Task: find which of 15 crystals of four elements had a shear modulus of 64.37 GPa, within 3.00 GPa. The shear modulus was calculated with MACE-MPA-0 in MACE, one candidate at a time.

The volume per atom of each candidate was already known from earlier calculations:

```
candidate            volume per atom (Å³)
Y2TaAsO8 (Cm)                      12.526
MnFePdPt (P4mm)                    14.725
CaAlCuSb2 (P3m1)                   26.495
Mn3GaFe3Si (R3m)                   11.721
Co3PtSiS2 (R-3m)                   13.624
KLaZr2O6 (Fm-3m)                   14.528
Co2Ag5Pd2Sn3 (P3m1)                17.385
Fe3CoNiPt (Amm2)                   12.419
Ti2Ta2Si3Ge (Pmm2)                 15.854
La2ScAlO6 (Fm-3m)                  12.130
TaNb2VO8 (P2/m)                    12.147
ZnCdSn4O10 (Amm2)                  14.099
CaPbSb4O12 (P-31m)                 14.562
SiGeN2O (P2_1)                     13.230
Mn3Co3AsP2 (P-62m)                 11.951
```

Previous results for crystals of four elements had shown that the shear modulus was mostly lower where the volume per atom was larger. This was used to pick candidates.

1. Started with Mn3GaFe3Si, which gave 74.14 GPa.
2. Since the value was too high, the next candidate needed a larger volume per atom. Co3PtSiS2, at 13.624 Å³, was run and gave 39.57 GPa.
3. The last two results, joined by a straight line, placed the target near a volume per atom of 12.259 Å³. The nearest candidate left, TaNb2VO8 at 12.147 Å³, was run next and gave 62.04 GPa.

That matched the target of 64.37 GPa within the tolerance, and the search among crystals stopped here.